We want the density of states near the Fermi level of W (bcc) to come to 0.67 states/eV per atom, give or take 0.01 states/eV per atom, by changing the thickness of a film with (110) faces. Each run is a calculation with PW91 in FLEUR MaX-R8.1. Before these calculations, the structures were relaxed with a different method, PBEsol. Only the following settings are available for runs: 6.7, 8.9, 11.2 and 13.4 Å.

The run at 13.4 Å comes first and gives 0.62 states/eV per atom. An initial calculation at the limit of the range gave a value below the target. Only settings in one direction are therefore left, and 11.2 Å follows with 0.67 states/eV per atom. That is within the tolerance, and the search is complete.